A search among crystals that contain calcium for a crystal with a given transverse speed of sound

Which of 13 crystals that contain calcium has a transverse speed of sound of 2.20 km/s, within 0.10 km/s? We answer this by calculating one candidate at a time with PBE in GPAW. The table below lists the mean nearest-neighbour distance of each candidate, known from earlier calculations.

\begin{tabular}{lr}
\hline
candidate & mean nearest-neighbour distance (Å) \\
\hline
BaCaZr2O6 (Pmm2) & 2.171 \\
CaSnO3 (cubic perovskite) & 2.196 \\
SrCaSn2O6 (Fm-3m) & 2.208 \\
CaPb3Se4 (Pm-3m) & 3.078 \\
BaCa2AsP (P4mm) & 2.876 \\
CaSiO3 (cubic perovskite) & 1.959 \\
K2Ca2SbAs (P4mm) & 3.174 \\
CaSnTe2 (P4/mmm) & 3.199 \\
CaNb2O6 (Fm-3m) & 2.067 \\
CaAl2 (cubic Laves) & 3.000 \\
BaCa2F6 (Immm) & 2.433 \\
CaIr2 (cubic Laves) & 2.833 \\
CaV2O6 (Fm-3m) & 1.959 \\
\hline
\end{tabular}

The choice is guided by earlier results for crystals that contain calcium. In those, crystals with a larger mean nearest-neighbour distance mostly show a lower transverse speed of sound.

Run 1: BaCaZr2O6, which gives 3.48 km/s. We are above the target and go to a larger mean nearest-neighbour distance: the calculation for BaCa2F6, with a mean nearest-neighbour distance of 2.433 Å, yields 2.65 km/s. The result is above the target. We therefore choose a candidate with a larger mean nearest-neighbour distance, namely CaIr2 (2.833 Å), and obtain 2.22 km/s. This value matches the target of 2.20 km/s, so the crystal is the one sought, and we stop here.